**Density of Ta2CS (R-3m) against biaxial strain in the (10-10) plane, aiming for a target value**

This search looks for the biaxial strain in the (10-10) plane giving Ta2CS (R-3m) a density of 12.713 g/cm³, with a tolerance of 0.030 g/cm³. Each run is an r2SCAN calculation in the unnamed code. We can run at -3.6, -2.4, -1.2 and 0 % and at no other settings.

We begin at 0 %, which gives 12.193 g/cm³. Current result too low. Physically, stretching a crystal usually lowers its density. That points towards -2.4 %, which returns 12.534 g/cm³.

The last two runs, joined by a straight line, point to roughly -3.7 %. Running at -3.6 %, the nearest available, gives 12.697 g/cm³. That is near enough to 12.713 g/cm³. Search finished after three runs.